## Biaxial strain in the (100) plane needed for a target mean nearest-neighbour distance in RbKMnF4 (I4mm)

Target: a mean nearest-neighbour distance of 2.333 Å for RbKMnF4 (I4mm), within 0.004 Å. Setting varied: biaxial strain in the (100) plane. Method: SevenNet-0+D3(BJ) in SevenNet. The data set covers -1.5, 0, +1.5 and +3 % and no other settings.

At -1.5 %, the first run gives 2.258 Å. So far the result is too low. We know that stretching a crystal usually moves its atoms apart. This points to 0 %, which gives 2.284 Å.

A linear estimate places the target at about +2.8 %. So the next run is at +3 %, which gives 2.330 Å. The target is met within the tolerance. The search ends after three runs.